We calculate the ionisation energy of MgCdH4O4 (single layer) with PBEsol in VASP at several values of the biaxial strain in its plane until it equals 4.17 eV within 0.01 eV. The calculations can be run at 0, +1, +2 and +4 % and at no other setting.

First, at 0 %, the result is 4.09 eV. Since the first run, at an end setting, already gave a value that is too low, only one side is left. Next: +2 %, giving 4.21 eV. Drawing a straight line through the last two results gives roughly +1.3 %. The closest setting, +1 %, yields 4.15 eV. The search ends without a match. The results for +1 % and +2 % enclose 4.17 eV, yet both miss the tolerance, +1 % being closer with 4.15 eV. A straight line gives about +1.3 %.